### Fe2MoB4 (Immm) and the biaxial strain in the (001) plane needed for a target density

To find where the density of Fe2MoB4 (Immm) comes to 7.44 g/cm³, within 0.02 g/cm³, we vary the biaxial strain in the (001) plane and calculate each setting with PBEsol in VASP. We can compute the crystal only at -2, -1, 0, +1 and +2 %.

Starting at 0 %, we get 7.34 g/cm³.

So far the result is too low, and physics points the way: stretching a crystal usually lowers its density. The search therefore tries -2 % and obtains 7.54 g/cm³.

Fitting a straight line to the last two runs, we expect the target at about -1.0 %. The run at -1 %, the nearest setting, returns 7.44 g/cm³.

At -1 %, the result of 7.44 g/cm³ lies within the tolerance, and the search ends after three runs.

Every run mentioned so far appears in the table below, listed in the order it took place.

```
strain (%),density (g/cm³)
0,7.34
-2,7.54
-1,7.44
```